### A scan over the biaxial strain in the (110) plane to reach a wanted mean nearest-neighbour distance for SnO2 (P4_2/mnm)

Using CP2K with PBE, we search for the biaxial strain in the (110) plane at which SnO2 (P4_2/mnm) has a mean nearest-neighbour distance of 2.116 Å, to within 0.002 Å. Runs can be done at -1.2, 0, +1.2 and +2.4 %, but not at any setting in between or beyond.

Our starting point is 0 %, which gives 2.101 Å. The value we have is too low, and we know that stretching a crystal usually moves its atoms apart. That points us to +2.4 %. This run gives 2.119 Å. Since the results at 0 % and +2.4 % bracket the target, we try +1.2 %, which lies between them, and get 2.111 Å. None of the available settings works. The target of 2.116 Å falls between the results for the neighbours +1.2 % and +2.4 %, and both miss by more than the tolerance. Of the two, +2.4 % comes closest with 2.119 Å. A straight line between the results suggests about +1.9 %.